Using PBEsol in VASP 6.6.1, I looked for the pressure at which the density of CdF2 (fluorite) equals 6.503 g/cm³ to within 0.020 g/cm³. I could only run the calculations at 0, 2.5, 5 and 10 GPa, so the answer has to come from those settings.

The first calculation, at 0 GPa, comes out at 6.358 g/cm³. So far the value was too low. It is well established that pressure raises the density, so the next setting to try was 5 GPa, and it gave 6.626 g/cm³. Fitting a straight line to the last two runs points to about 2.7 GPa. The nearest setting, 2.5 GPa, gives 6.496 g/cm³. That result lies within the tolerance, so three runs were all it took.